At what biaxial strain in the (0001) plane does Hf2Se3S (P-3m1) have an in-plane stress of −1.57 GPa, to within 0.30 GPa? I find out with calculations in VASP 6.6.1, using PBE+D3(BJ). For this question I am restricted to runs at -2, -1, +1 and +2 %.

The run at +2 % comes first and gives 2.75 GPa. Because more stretching needs more tensile stress, a value that is too high tells me which side to search. I choose +1 % and obtain 1.43 GPa.

A linear estimate from the last two runs puts the target near −1.3 %. I run at −1 %, the closest available setting, and get −1.54 GPa. The result falls inside the tolerance, and I stop the search at this point.